**Matching a wanted electron affinity within films with (100) faces that contain oxygen**

Candidates: 13 films with (100) faces that contain oxygen. Target electron affinity: 1.7 eV, within 0.2 eV. Method: r2SCAN+rVV10 in VASP 6.6.1, one candidate at a time. These calculations start from structures relaxed with PBE. Each candidate has a band gap from earlier calculations. These are listed below.

| candidate | crystal structure | film | band gap (eV) |
|---|---|---|---|
| TiSiO4(100) | Cmmm | 12.6 Å | 1.76 |
| SnO2(100) | – | 7 Å, O at the surface | 1.92 |
| HfSnO4(100) | C2/m | 10.5 Å | 2.09 |
| Sn3S2O4(100) | – | 7 Å, S at the surface | 0.61 |
| ZrGeO4(100) | I-4m2 | 7.7 Å | 3.21 |
| Hf2SeO3(100) | – | 10 Å, Se at the surface | 0.59 |
| SiSnSeO3(100) | – | 9 Å, Se at the surface | 0.55 |
| NbVO4(100) | Imm2 | 8.0 Å | 0.27 |
| Al2O3(100) | C2/m | 17.4 Å | 4.91 |
| ZrO2(100) | P4_2/nmc | 9.1 Å | 3.34 |
| Ti2SO3(100) | – | 9 Å, S at the surface | 0.35 |
| SnSiO4(100) | – | 9 Å, O at the surface | 2.37 |
| HfO2(100) | P4_2/nmc | 9.0 Å | 3.57 |

The choice is guided by earlier results for films with (100) faces that contain oxygen. There, a larger band gap usually means a smaller electron affinity. NbVO4(100) is calculated first. It gives 4.5 eV. Too high. SnSiO4(100), with a larger band gap of 2.37 eV, comes next. It yields 5.4 eV. Against expectation, SnSiO4(100) moved the result away from the target. The band gap does not explain everything. As the result is too high, HfO2(100) is calculated next, its band gap of 3.57 eV being larger. It yields 1.7 eV. The result matches 1.7 eV. This crystal is the answer.